**Searching crystals that contain zirconium for a target maximum zone-centre phonon frequency without LO shift**

We look for a crystal among 16 crystals that contain zirconium with a maximum zone-centre phonon frequency without LO shift of 156.16 cm⁻¹. A result within 20.00 cm⁻¹ counts. Each candidate is calculated on its own with r2SCAN in the unnamed code.

The mean atomic mass of each candidate is already known. It is listed below.

| candidate | mean atomic mass (u) |
|---|---|
| ZrHfCN (P3m1) | 73.9 |
| ZrHfS4 (P-4m2) | 66.3 |
| ZrTiPb2O6 (P4/mmm) | 64.9 |
| ZrHf2C2N (P-3m1) | 81.0 |
| Zr2MoC (P6_3/mmc) | 72.6 |
| ZrPb2 (Cmcm) | 168.5 |
| ZrO2 (P4_2/mnm) | 41.1 |
| ZrGePb2O6 (Amm2) | 67.4 |
| ZrVO4 (Pc) | 34.4 |
| MgZrTlAg (F-43m) | 106.9 |
| ZrHfGe2O8 (I-4) | 45.2 |
| KLaZr2O6 (P4/mmm) | 45.6 |
| Zr4Se3S (Pm-3m) | 79.2 |
| ZrS2 (Fd-3m) | 51.8 |
| ZrTaNb2N4 (P-6m2) | 64.3 |
| ZrTaGe2 (P4/mmm) | 104.4 |

Earlier results for crystals that contain zirconium show a trend. Those with a higher mean atomic mass mostly have a lower maximum zone-centre phonon frequency without LO shift. I used this to choose the next candidate.

First we calculate ZrVO4. It gives 750.26 cm⁻¹. That value is too high. We move to a higher mean atomic mass and take MgZrTlAg, whose mean atomic mass is 106.9 u. The result is 204.98 cm⁻¹. The value is too high, so the next crystal needs a higher mean atomic mass. We try ZrPb2 (168.5 u) and get 153.78 cm⁻¹. This result is within the tolerance, so the search is over. This is the crystal we wanted.